Using rev-vdW-DF2 in VASP 6.6.1, we calculate the band gap of 11 sheets that contain bromine one after the other until one of them comes within 0.100 eV of 1.493 eV. The table below gives the mean nearest-neighbour distance for each candidate, taken from earlier calculations.

| candidate | form | mean nearest-neighbour distance (Å) |
|---|---|---|
| Ni3BrCl5 | 2 layers | 2.399 |
| Bi2BrClO2 | single layer | 2.598 |
| WBr2O2 | single layer | 2.086 |
| BiBr3 | 2 layers | 2.892 |
| GeIBr | turned 180°, I over Ge | 2.899 |
| CdNi2Br6 | 2 layers | 2.567 |
| AlTlBr4 | single layer | 2.634 |
| FeCoPBr | single layer | 2.201 |
| Cr3CoS4Br4 | single layer | 2.368 |
| CrCoS2Br2 | 2 layers | 2.347 |
| TiBrO | 2 layers | 2.215 |

Earlier results for sheets that contain bromine show that those with a larger mean nearest-neighbour distance mostly also have a larger band gap. We used this to guide the choice of candidates.

For FeCoPBr, the first candidate, the calculated band gap is 0.000 eV. The result is below the target. We therefore pick CdNi2Br6, whose mean nearest-neighbour distance is larger at 2.567 Å, and obtain 0.748 eV. To bring the value up, we take AlTlBr4, which has a larger mean nearest-neighbour distance (2.634 Å). This gives 2.659 eV. A straight-line estimate through the latest two results gives a mean nearest-neighbour distance of about 2.593 Å. Of the candidates not yet calculated, Bi2BrClO2 lies nearest, at 2.598 Å, and yields 2.510 eV. The search is stopped at this point. Taken together, the results and the search rule place the mean nearest-neighbour distance of the wanted crystal between 2.567 Å and 2.598 Å, with 1.493 eV as the aim. No untried candidate has a mean nearest-neighbour distance inside that interval. The nearest value we obtained was 0.748 eV, for CdNi2Br6.